To locate the biaxial strain in the (001) plane at which AlN (rock salt) attains a minimum direct gap of 12.99 eV within 0.02 eV, we performed LC-ωPBE calculations in VASP at several settings. The crystal structures were taken from an earlier relaxation with r2SCAN. Within the present set of calculations, the setting can take only the values -0.5, 0, +0.5 and +1 %, and values in between are not accessible.

Starting at 0 %, we obtain 13.13 eV. The result lies above the target. One run alone does not reveal the direction in which to move, so we try -0.5 % next and obtain 13.17 eV. The last step went the wrong way, so the next run is made on the other side, at +0.5 %, and gives 12.99 eV. The result therefore agrees with the target of 12.99 eV within the tolerance, and no further runs are needed.

All calculations made in the course of this search appear in the table below, in the order in which they were run.

```
strain (%)	minimum direct gap (eV)
0	13.13
-0.5	13.17
0.5	12.99
```